**Finding a crystal with a given density among crystals of three elements**

The task: find one of 15 crystals of three elements whose density is 5.767 g/cm³, within 0.100 g/cm³. We calculate candidates one by one with MACE-MPA-0+D3(BJ) in MACE. Each candidate comes with a known mean atomic mass, listed below.

| candidate | mean atomic mass (u) |
|---|---|
| Cs6Br4O (R-3c) | 103 |
| Zn3Sn5O8 (P4mm) | 57 |
| SrH4O3 (Pmc2_1) | 17 |
| Ba3Sn2O7 (I4/mmm) | 63 |
| ScTaO4 (Cmc2_1) | 48 |
| Ga3In5Te8 (P3m1) | 113 |
| HgCdTe2 (Pmn2_1) | 142 |
| Mg6SiGe2 (Immm) | 35 |
| Ga8Se7S (Cm) | 71 |
| In4AsP3 (R3m) | 78 |
| NbAsO4 (Pmn2_1) | 39 |
| LaAlS3 (R-3c) | 52 |
| YPtBi (half-Heusler) | 164 |
| SiSnC2 (P-4m2) | 43 |
| Cu3AgO2 (R-3m) | 55 |

We draw on earlier results for crystals of three elements. In these, a higher mean atomic mass mostly means a higher density. That steers the choice.

First we calculate In4AsP3. We get 4.896 g/cm³.

The result lies below the target. The next candidate needs a higher mean atomic mass. We take Cs6Br4O (103 u) and get 3.985 g/cm³.

Here the guide does not hold. Cs6Br4O moves away from the target, so the mean atomic mass is not the whole story. We go on. We need a higher value, so we move to a higher mean atomic mass. HgCdTe2 has 142 u and gives 6.702 g/cm³.

We draw a straight line through the last two points. It predicts the target near a mean atomic mass of 129 u. The closest remaining candidate is Ga3In5Te8 (113 u). Its result is 5.704 g/cm³.

This is the crystal we are looking for, so the search ends.